The formation energy of 9 crystals that contain niobium is calculated one candidate after another with SevenNet-0 in SevenNet 0.13.0, until one is within 0.1000 eV/atom of -3.0345 eV/atom.

For all candidates the mean atomic mass is known in advance. The values are:

| candidate | structure | mean atomic mass (u) |
|---|---|---|
| ZrNbPb2O6 | P4/mmm | 69.45 |
| BaSrTiNbO6 | P4/mmm | 46.17 |
| YNbO4 | P2/c | 40.97 |
| Nb3Al | Pm-3n | 76.43 |
| NbIrRu2 | Heusler | 121.82 |
| HfNbO4 | I4_1/a | 55.90 |
| TiNbAlMo | F-43m | 65.93 |
| HfNbC2 | P4/mmm | 73.85 |
| NbP | I4_1md | 61.94 |

Earlier results for crystals that contain niobium show that those with a higher mean atomic mass mostly have a higher formation energy. This was used to guide the choice.

1. The search begins with Nb3Al, which gives -0.1998 eV/atom.
2. The value is above the target, and BaSrTiNbO6, with a lower mean atomic mass of 46.17 u, is tried next. It gives -2.9786 eV/atom.

The result matches the target of -3.0345 eV/atom, so this is the crystal sought. The search took two runs.